**Picking out one of the crystals of four elements by its maximum zone-centre phonon frequency without LO shift**

Which of 11 crystals of four elements has a maximum zone-centre phonon frequency without LO shift of 827.5 cm⁻¹, within 10.0 cm⁻¹? We calculate the maximum zone-centre phonon frequency without LO shift with MACE-MPA-0 in MACE, one candidate at a time. From earlier calculations, each candidate has the following volume per atom:

| candidate | structure | volume per atom (Å³) |
|---|---|---|
| CoPdSiGe | P2_1 | 13.54 |
| CsMg4As2P | P4/mmm | 26.91 |
| Ta2NbMoC4 | Cmm2 | 11.35 |
| AlFePdRh | Pmmm | 13.98 |
| SiGe2SnO8 | Immm | 9.97 |
| HfNbCrN3 | P3m1 | 10.25 |
| SrLaTi2O6 | I-42m | 12.33 |
| YSc3InN5 | Imm2 | 12.48 |
| CoNiIrSi6 | P3m1 | 13.99 |
| Y3Sc4InN8 | Pm | 12.94 |
| BaTi2SnO6 | Amm2 | 13.46 |

Earlier results for crystals of four elements show that those with a larger volume per atom mostly have a lower maximum zone-centre phonon frequency without LO shift. We use this to guide the choice.

For Y3Sc4InN8, our first candidate, the maximum zone-centre phonon frequency without LO shift is 613.3 cm⁻¹. We need a higher value, so we choose SiGe2SnO8, with a smaller volume per atom of 9.97 Å³. Its result is 823.0 cm⁻¹. So this is the crystal we want. The search takes two runs in total.